## Which biaxial strain in the (100) plane gives the target density in Al8NiCuMo2 (P4/mmm)

Runs in UPET 0.3.1 with PET-MAD-S 1.6 are used to find the biaxial strain in the (100) plane at which the density of Al8NiCuMo2 (P4/mmm) comes to 4.365 g/cm³, to within 0.007 g/cm³. Calculations are limited to -3.6, -2.4, -1.2 and 0 %.

First run at 0 %: the result is 4.271 g/cm³.

So far the result is too low. It is known that stretching a crystal usually lowers its density. The search therefore moves to −2.4 %, which gives 4.362 g/cm³. That meets the target of 4.365 g/cm³ within the tolerance, so no further runs are needed.